**Finding a crystal with a given volume per atom among crystals of space group P-3m1 that contain fluorine**

The aim is to identify, among 12 crystals of space group P-3m1 that contain fluorine, one with a volume per atom of 16.8 Å³ (within 0.6 Å³), calculating candidates one after another with PBE in VASP 6.6.1.

Already available for all candidates is the mean atomic mass, as listed here.

```
candidate  mean atomic mass (u)
Ge3F2                     51.18
Si3F2                     24.45
SiF                       23.54
Li2F3                     14.17
Al2NF3                    20.83
Pb3F2                    131.92
Al2SiF2                   24.01
Lu2SiF2                   83.20
Hf2F3                     82.79
AlHF2                     16.50
Hf3Ta2F                  152.73
Tm2GeF2                   89.70
```

In earlier results for crystals of space group P-3m1 that contain fluorine, a higher mean atomic mass usually came with a larger volume per atom. Candidates were selected with this in mind.

1. The first candidate is Li2F3, with a calculated volume per atom of 9.7 Å³.
2. Below target. Next is Tm2GeF2, chosen for its higher mean atomic mass (89.70 u), with the result 18.3 Å³.
3. Joining the last two results by a straight line gives an estimated mean atomic mass of about 76.53 u, and Hf2F3, with 82.79 u, is the closest candidate left. Its result is 14.2 Å³.
4. Since the value is below the target, the next choice is Lu2SiF2, whose mean atomic mass is higher at 83.20 u. The result is 18.1 Å³.

At the end of the search, no candidate matched. The results so far, combined with the rule that guided the selection, narrow the expected mean atomic mass to values between 82.79 u and 83.20 u. No candidate left untried falls within these bounds. The closest result, 18.1 Å³, was obtained for Lu2SiF2 over four runs in total.